Which of 16 point defects in crystals that contain indium has a substitution energy of 2.098 eV, within 0.200 eV? To answer this, the substitution energy is calculated with PET-OMat-S in UPET for one candidate after another. The table below lists the change in volume per atom of every candidate, taken from earlier calculations.

```
candidate,crystal structure,defect,change in volume (%)
In2S3,R-3c,"Te-doped, cell of 40 atoms",1.88
In6Sb2As3P,P3m1,"Cd-doped, cell of 36 atoms",-0.49
Ga5InBAs7,R3m,"Cd-doped, cell of 56 atoms",-0.36
Al2In3AsP4,Cm,"Pb-doped, cell of 30 atoms",1.02
Sc3In2N5,R-3m,"Si-doped, cell of 30 atoms",-3.03
NaIn2TlC2,P-6m2,"Pb-doped, cell of 24 atoms",-0.54
MgIn2,I4/mmm,"Ag-doped, cell of 27 atoms",-0.74
Ga3InP4,R3m,"Hg-doped, +3% biaxial strain in the (0001) plane, cell of 32 atoms",0.61
Zr2InN,P6_3/mmc,"C-doped, cell of 32 atoms",0.53
In7Pt3,Im-3m,"Mg-doped, cell of 40 atoms",-0.39
In4PN3,P-43m,"Ge-doped, cell of 32 atoms",1.08
InCuO2,R-3m,"Mg-doped, cell of 28 atoms",-2.35
Ga4In3P7,Cm,"Sn-doped, cell of 28 atoms",0.27
GaInSbP,R3m,"Zn-doped, cell of 28 atoms",-2.71
Ga5In3N8,P3m1,"Al-doped, cell of 48 atoms",-0.40
Al2GaInP4,R3m,"Pb-doped, cell of 32 atoms",2.23
```

Since earlier results for point defects in crystals that contain indium mostly pair a larger change in volume per atom with a higher substitution energy, the change in volume per atom of each candidate serves as a guide to its substitution energy.

A first calculation for Cd-doped In6Sb2As3P gives a substitution energy of 0.432 eV. That is too low. A candidate with a larger change in volume per atom is needed, so Te-doped In2S3 (1.88 %) comes next and gives 0.961 eV. Since the value is too low, the next choice is Pb-doped Al2GaInP4, with a larger change in volume per atom of 2.23 %. The result is 2.151 eV. This crystal meets the requirement, and the search ends here.